## The share of O replaced by Se at which ZnO (P4_2/mnm) reaches a target volume per atom

Which share of O replaced by Se gives ZnO (P4_2/mnm) a volume per atom of 17.023 Å³, within 0.600 Å³? We address this with SevenNet-l3i5 calculations in SevenNet 0.13.0. Calculations are available only at 0, 25, 50, 75 and 100 %.

Our first run uses 25 % and returns 15.355 Å³. The result lies below the target. A second run at 50 % is needed to find the direction. It yields 18.198 Å³. The search ends without a setting inside the tolerance. The target, 17.023 Å³, falls between the results of the neighbours 25 % and 50 %. Of these, 50 % is closer, at 18.198 Å³. A linear estimate places the target at about 40 %.